The search covers 9 crystals of space group P-3m1. For each candidate, Quantum ESPRESSO calculates the effective hole mass with PBE. The target is 1.2 mₑ, with a tolerance of 0.1 mₑ. The following table lists the minimum direct gap of each candidate. These values come from earlier calculations.

```
candidate,minimum direct gap (eV)
CaMg2N2,2.0
Y2SO2,3.4
CsInI2,2.6
Cs4TaBiBr12,1.2
RbAu3O2,1.9
KTlI2,3.0
Ca2PbF6,5.0
K2ZrWCl6,0.5
Sc2GaH9,2.3
```

For crystals of space group P-3m1, earlier results show a trend. Where the minimum direct gap is larger, the effective hole mass is mostly larger. The choice of candidates follows this trend.

The first calculation is for RbAu3O2. The effective hole mass is 0.6 mₑ. The value is too low. Sc2GaH9 is calculated next, because its minimum direct gap of 2.3 eV is larger. The result is 0.7 mₑ. The target is higher than this result. The next choice is CsInI2, whose minimum direct gap is larger, at 2.6 eV. It gives 1.3 mₑ. This crystal is the one that was looked for. The search ends here.